The minimum direct gap as a search criterion across crystals of space group Pna2_1

We look among 16 crystals of space group Pna2_1 for one with a minimum direct gap of 4.0 eV, within 0.2 eV. The minimum direct gap is calculated for one candidate at a time, with HSE06@PBE in GPAW 26.7.0. Structural relaxation was done separately, with PBEsol.

The mean atomic mass is known for every candidate. It is listed below.

| candidate | mean atomic mass (u) |
|---|---|
| ZnSiN2 | 30.37 |
| MgSiN2 | 20.10 |
| LiGaS2 | 35.20 |
| MgSiAs2 | 50.56 |
| LiInSe2 | 69.93 |
| MgSiP2 | 28.58 |
| NbAsO4 | 38.64 |
| SiO2 | 20.03 |
| LiNbO3 | 29.57 |
| ZnCl2 | 45.43 |
| BeSiN2 | 16.28 |
| MgGeSb2 | 85.11 |
| InAlN2 | 42.45 |
| MgGeN2 | 31.24 |
| MgSnN2 | 42.76 |
| MgSiSb2 | 73.98 |

For crystals of space group Pna2_1, mean atomic mass and minimum direct gap mostly move in opposite directions in earlier results. A higher mean atomic mass therefore suggests a smaller minimum direct gap.

For InAlN2, the first candidate, the minimum direct gap is 2.8 eV.

Since the value is too low, we try ZnSiN2. Its mean atomic mass of 30.37 u is lower. The result is 5.2 eV.

By a straight line through the last two points, the target lies near a mean atomic mass of 36.41 u. We take LiGaS2, with 35.20 u, and obtain 4.1 eV.

This crystal is the one sought, and the search stops.